The question here is at which strain along [11-20] under uniaxial stress the transverse strain of Si2GeSn (P3m1) reaches -0.225 %, within 0.050 %. I answered it with GFN1-xTB calculations in tblite 0.8.0. Only a fixed set of settings could be run, namely -1.6, -0.8, +0.8 and +1.6 %.

I began at -1.6 %, which gave 0.479 %.

The last result was too high, and because a crystal that is stretched in one direction usually shrinks across it, the following run used +0.8 %. It returned -0.243 %.

With this value inside the tolerance, I ended the search, having made two runs.